At which share of Ir replaced by Cu does the lattice parameter a of Ir (fcc) come to 3.575 Å, within 0.020 Å? LDA calculations in Quantum ESPRESSO were used to find out. Only the settings 0, 25, 75 and 100 % were available for runs.

The first run, at 100 %, gave 3.518 Å. Since the first run was already at the limit of the range and gave too low a value, the remaining settings all lay in one direction. 75 % was selected next. Result: 3.608 Å. Between the neighbouring settings 75 % and 100 % the result crossed 3.575 Å, but no available setting came within the tolerance. The best result was 3.608 Å, from 75 %. A linear estimate placed the crossing near 84 %.